### Adjustment of the elastic constant C11 of Ir (fcc) through the pressure

The pressure at which the elastic constant C11 of Ir (fcc) reaches 644.4 GPa, within 4.0 GPa, is determined from calculations with PBEsol in Quantum ESPRESSO. Runs can be carried out at 0, 4, 8 and 12 GPa and at no other settings.

A first run at 8 GPa gives 700.5 GPa. The result exceeds the target. The direction of change cannot be inferred from one run alone, so a second run is made at 0 GPa. It gives 646.0 GPa. The result therefore agrees with the target of 644.4 GPa within the tolerance, so no further runs were made. In total, two runs were required.